This memo sets out a search for the strain along [11-20] under uniaxial stress giving Ti (hcp) a density of states near the Fermi level of 1.077 states/eV per atom within 0.006 states/eV per atom, using PBEsol calculations in GPAW. Only the settings 0, +1.5, +3 and +4.5 % are available for calculation.

The initial run was made at 0 % and gave 1.059 states/eV per atom.

Starting from an extreme setting produced a value that is too low, so every remaining candidate lies on the opposite side. Running +1.5 % next yields 1.075 states/eV per atom.

That is close enough to the target, and the search stops at this point.